### Target lattice parameter a of Ni3PtSi2Ge2 (Pm) and the pressure that yields it

This section determines the pressure that gives Ni3PtSi2Ge2 (Pm) a lattice parameter a of 5.3630 Å, within 0.0040 Å, from PBE calculations in SIESTA 5.4.2. The available settings are limited to 0, 1.5, 3 and 6 GPa.

A first run at 1.5 GPa gives a value of 5.4361 Å.

We know that pressure usually shortens the lattice parameters. As the present value is too high, the search continues with 3 GPa and obtains 5.4211 Å.

The last step went the right way but not far enough, so we continue to 6 GPa. This gives 5.3654 Å.

The result meets the target of 5.3630 Å within the tolerance, so the search stops after three runs.